For AgIr (WC type), the question is at which share of Ir replaced by Pt the density reaches 15.538 g/cm³, within 0.020 g/cm³. Calculations with PBE in VASP 6.6.1 answer it one run at a time. It helps to keep in mind that the calculations cover just 0, 25, 50, 75 and 100 %, and nothing beyond these settings.

Starting at 100 %, the calculation returns 15.290 g/cm³. The first run already used a setting at one end of the available range, and its result came out too low. That leaves only settings on one side to try, so the next run uses 50 %. It gives 15.472 g/cm³. If the result changed in a straight line, the target would lie at about 32 %. The run at 25 %, the nearest available setting, gives 15.548 g/cm³. With this, the target of 15.538 g/cm³ is met within the tolerance, and no further runs are needed.